## TiSi2 (Fddd): reaching a target lattice parameter b by varying the pressure

The question here is at which pressure the lattice parameter b of TiSi2 (Fddd) reaches 8.0486 Å, within 0.0100 Å. Calculations with LDA in Quantum ESPRESSO answer it. Keep in mind that we can only run the calculations at 0, 4, 8 and 12 GPa, so the answer has to be one of those settings.

At 0 GPa, the starting point, the result is 8.1235 Å. The current result is too high, and pressure usually shortens the lattice parameters. Putting those two together, the next setting to try was 8 GPa. It gave 7.9775 Å. The last two points, joined by a straight line, hit the target at about 4.1 GPa. The nearest setting to that is 4 GPa, which comes out at 8.0457 Å. That meets the target: at 4 GPa the value is 8.0457 Å, close enough to 8.0486 Å. It took three runs in all.